**Finding a wanted bulk modulus among crystals that contain tin**

We search 14 crystals that contain tin for one with a bulk modulus of 66.87 GPa, within 8.00 GPa. Each candidate is calculated in turn with MACE-MPA-0+D3(BJ) in MACE 0.3.16. The table below lists the formation energy of each candidate, taken from earlier calculations.

```
candidate    structure  formation energy (eV/atom)
HfGe2SnO8         Cmm2                     -2.3075
Sn3Se5S             Cm                     -0.4349
Sn5Se2S8          P3m1                     -0.5178
Hf3SnO8          P-43m                     -3.2698
SnO2             Fd-3m                     -1.3358
Zr2HfSnO8         C222                     -3.1374
HfAl2SnO6       P4/mmm                     -2.6983
ZrHfSn2O8         Cmm2                     -2.7468
SiGe2SnO8         Pmmm                     -2.0691
Hg2GeSnAsP3         P1                      0.0562
Hf2Sn2Se7S          Cm                     -0.9197
BaSrZrSnO6      P4/mmm                     -2.9579
CaSn3SeS3       P4/mmm                     -0.9504
Hf2TiSnO8           P2                     -3.1119
```

In earlier results for crystals that contain tin, a higher formation energy usually came with a lower bulk modulus. The search makes use of this.

Our first choice is CaSn3SeS3, with a result of 57.90 GPa.

Since the value is too low, we move to SnO2, which has a lower formation energy (-1.3358 eV/atom). The result is 64.89 GPa.

So this is the crystal that matches the target of 66.87 GPa, and the search ends.